The aim here is to find, among 9 point defects in crystals that contain carbon, one with a substitution energy of 2.7 eV to within 0.2 eV. Each candidate is calculated in turn using r2SCAN in VASP 6.6.1. The change in volume per atom of every candidate is already known from earlier calculations. The table below collects these values.

```
candidate	crystal structure	defect	change in volume (%)
HfC	rock salt	Br-doped, cell of 32 atoms	3.6
ZrAlWC	P-6m2	Ta-doped, cell of 32 atoms	-1.1
Si4SnC5	Cm	N-doped, cell of 30 atoms	-0.6
ThNi2B2C	I4/mmm	Cu-doped, cell of 30 atoms	0.7
GaMo2C	P6_3/mmc	W-doped, cell of 32 atoms	0.0
Ti8C5	R-3m	Ge-doped, cell of 26 atoms	4.4
TaC	rock salt	Bi-doped, cell of 54 atoms	1.6
TaNb5C6	R32	S-doped, cell of 24 atoms	3.4
MgZrInC	P-6m2	O-doped, cell of 32 atoms	-1.0
```

Earlier work on point defects in crystals that contain carbon suggests a helpful rule for them: where the change in volume per atom is larger, the substitution energy is mostly higher as well. This guides the choice.

We begin with O-doped MgZrInC, whose substitution energy comes out as -4.1 eV.

Too low, so a larger change in volume per atom is called for. The next choice is Br-doped HfC, at 3.6 %, and it yields 2.7 eV.

So this crystal is the one sought, found in two runs.